### Finding the pressure that gives FeRuBi2O6 (C2/m) its wanted lattice parameter a

This search asks at which pressure FeRuBi2O6 (C2/m) reaches a lattice parameter a of 5.85 Å, within 0.01 Å. VASP with r2SCAN supplies the values. The available runs use 0, 1.5, 3 and 4.5 GPa, and nothing lies in between.

The first run, at 0 GPa, gives 5.91 Å. So far the value is too high. We know that pressure usually shortens the lattice parameters. This points to 3 GPa as the next setting, and it yields 5.85 Å. This lies within the tolerance, so the search stops after two runs.